This search goes through 15 crystals of three elements to find one with a minimum direct gap of 2.572 eV, within 0.100 eV. The minimum direct gap is calculated with SCAN in VASP, one candidate at a time. One detail to keep in mind is that the crystal structures were relaxed with PBEsol before these calculations were made.

As a starting point, the known mean atomic mass of every candidate is listed in the table below.

```json
[
  {"candidate": "Sn4Se3S5 (Cm)", "mean atomic mass (u)": 72.7},
  {"candidate": "Li3NbO8 (I-42m)", "mean atomic mass (u)": 20.1},
  {"candidate": "MgSiN2 (I-42d)", "mean atomic mass (u)": 20.1},
  {"candidate": "NaScO2 (I4_1/amd)", "mean atomic mass (u)": 25.0},
  {"candidate": "AlCoO3 (R-3)", "mean atomic mass (u)": 26.8},
  {"candidate": "Li8ZrO6 (R-3)", "mean atomic mass (u)": 16.2},
  {"candidate": "Sc5InN6 (C2/m)", "mean atomic mass (u)": 35.3},
  {"candidate": "HfCdO3 (Cm)", "mean atomic mass (u)": 67.8},
  {"candidate": "ZrRuN2 (R-3m)", "mean atomic mass (u)": 55.1},
  {"candidate": "IrSbTe (Pca2_1)", "mean atomic mass (u)": 147.2},
  {"candidate": "TaO2F (P4/mmm)", "mean atomic mass (u)": 58.0},
  {"candidate": "ScNbO4 (P2_1/c)", "mean atomic mass (u)": 33.6},
  {"candidate": "K3NbO8 (I-42m)", "mean atomic mass (u)": 28.2},
  {"candidate": "Sn2Bi2O7 (Fd-3m)", "mean atomic mass (u)": 69.8},
  {"candidate": "Y3ClO4 (P4/mmm)", "mean atomic mass (u)": 45.8}
]
```

What do earlier results for crystals of three elements tell us? Mostly, a higher mean atomic mass goes together with a smaller minimum direct gap, and we will let this guide the choice. Starting with Li3NbO8, the calculation yields 3.068 eV. That is too high, so next is a crystal with a higher mean atomic mass: ScNbO4, at 33.6 u. It gives 2.788 eV. From the last two results, a linear estimate points to a mean atomic mass of roughly 44.0 u. We try Y3ClO4, whose mean atomic mass of 45.8 u is nearest, and obtain 2.545 eV. That value is close enough to the target of 2.572 eV, and this crystal is the one the search was after. It took three runs.